Biaxial strain in the (001) plane required for a given shear modulus of BN (zinc blende)

The aim is to find the biaxial strain in the (001) plane at which BN (zinc blende) has a shear modulus of 411 GPa, within 2 GPa. The shear modulus is calculated with PBEsol in Quantum ESPRESSO. Runs are possible only at the following settings: -2, -1, 0, +1 and +2 %.

A first calculation at 0 % gives 390 GPa. This is below the target. One run does not show which direction raises the value, so a second run is made at +2 %. It gives 368 GPa. A straight line through the last two runs reaches the target at about -1.9 %. The nearest available setting is -2 %, which gives 411 GPa. The value is within the tolerance. The search ends.